Finding the share of Ba replaced by Sr that gives BaO (rock salt) the wanted lattice parameter a

For BaO (rock salt) I looked for the share of Ba replaced by Sr that gives a lattice parameter a of 5.28 Å, accepting a deviation of up to 0.02 Å. The calculations were done with r2SCAN in the unnamed plane-wave code. I can run the calculation at 0, 25, 50, 75 and 100 % and at no other setting.

My first setting was 25 %, which gives 5.46 Å. This is above the target, but one run alone does not show the trend. The second run, at 0 %, gives 5.54 Å.

A straight line through the last two runs reaches the target at about 81 %. The nearest available setting is 75 %, which gives 5.27 Å. That meets the target within tolerance. I ended the search after three runs.